Search among single layers for a given ionisation energy

Target for this search: an ionisation energy of 5.482 eV, within 0.200 eV, among 13 single layers. The candidates are calculated one by one with HSE06 in VASP. The crystal structures were relaxed beforehand with r2SCAN. The table below lists the band gap of the candidates, taken from previous calculations.

| candidate | band gap (eV) |
|---|---|
| SnO2 | 4.4 |
| SnS2 | 2.5 |
| Pt2SnTe4S2 | 1.6 |
| Pt2SnTe2Se2S2 | 1.9 |
| BP | 1.4 |
| PtSnSe2S2 | 2.1 |
| Hf2Se3S | 1.5 |
| CuF2 | 4.9 |
| W3Se4S2 | 2.1 |
| NiBr2 | 3.3 |
| HfTeS | 0.6 |
| SnSe2 | 1.5 |
| ZrO2 | 6.1 |

Earlier results for single layers show that those with a larger band gap mostly have a higher ionisation energy. This trend guides the choice of candidates here.

Starting with HfTeS, the result was 5.268 eV. Too low. Following the rule of thumb, BP was chosen next for its larger band gap of 1.4 eV, and it gave 5.400 eV. This identifies the crystal in question, and no further candidates were examined.